# Choosing a crystal with a set volume per atom from a group of crystals of three elements

The question was which of 13 crystals of three elements would reach a volume per atom of 23.0 Å³, to within 0.5 Å³. To answer it, the volume per atom was calculated for one candidate after another with PBE+D3(BJ), using VASP. The mean atomic mass of each candidate was already known and is listed in the following table.

| candidate | structure | mean atomic mass (u) |
|---|---|---|
| ZrMoTe4 | Pmn2_1 | 116.26 |
| BiSbS2 | P3m1 | 98.72 |
| CuSnO2 | I4mm | 53.56 |
| ZnCdBr4 | C2/m | 82.90 |
| GaAuSe2 | P3m1 | 106.16 |
| InAgCl4 | R-3m | 60.75 |
| TiSeS | Imm2 | 52.97 |
| Sc2TeSe | P3m1 | 74.12 |
| BePbN2 | P-6m2 | 61.06 |
| Mo2Se3S | P-3m1 | 76.81 |
| WMoTe4 | Pm | 131.70 |
| Na2VF6 | P-3m1 | 23.43 |
| HfSnSe4 | C2/m | 102.18 |

Among crystals of three elements, a higher mean atomic mass had mostly come with a larger volume per atom in earlier results, so this trend was followed when picking candidates.

For the first candidate, CuSnO2, the volume per atom was 15.7 Å³. This was too low, so a crystal with a higher mean atomic mass was chosen next: BiSbS2, whose mean atomic mass was 98.72 u. It gave 26.1 Å³. The last two results, joined by a straight line, pointed to a mean atomic mass of about 85.26 u. The next candidate was therefore ZnCdBr4, with 82.90 u, and it gave 27.1 Å³. The result for ZnCdBr4 moved away from the target, against the rule of thumb, which showed that the mean atomic mass was not all that mattered. The search continued. Since the result was above the target, I moved to a lower mean atomic mass and took InAgCl4 (60.75 u). This gave 23.4 Å³. This matched the target of 23.0 Å³, and the search was stopped.